**Tuning the band gap of SrCaHf2O6 (P4/mmm) by pressure**

Using GPAW with LDA, we search for the pressure giving SrCaHf2O6 (P4/mmm) a band gap of 3.561 eV, within 0.006 eV. Geometries were relaxed with PBE before the runs reported here. Any run has to use one of 0, 3, 6 and 12 GPa.

First, at 0 GPa: 3.544 eV. Because the first run already sat at one end of the range and came out too low, the search can only move to one side. With 6 GPa, the result is 3.600 eV.

Linearly, the last two runs point to about 1.8 GPa. Running at 3 GPa, the nearest available, yields 3.574 eV. Neither 0 GPa nor 3 GPa, which are neighbours among the available settings, gives a result within the tolerance, although 3.561 eV lies between the two. Of these, 3 GPa is closer, with 3.574 eV. A linear estimate places the target near 1.7 GPa.